### Target uniaxial stress of AlGa3As2P2 (Cm) reached through the strain along [001] under uniaxial stress

For AlGa3As2P2 (Cm), the strain along [001] under uniaxial stress giving a uniaxial stress of -1.40 GPa (within 0.10 GPa) is determined by a series of GFN1-xTB runs in tblite 0.8.0. Calculations are available for -1.5, -0.75, +0.75 and +1.5 % only.

Starting at -0.75 %, a value of -0.65 GPa is obtained.

It is known that more stretching needs more tensile stress. As the current value is too high, -1.5 % is run next and gives -1.35 GPa. The target of -1.40 GPa is met within the tolerance, and the search is stopped.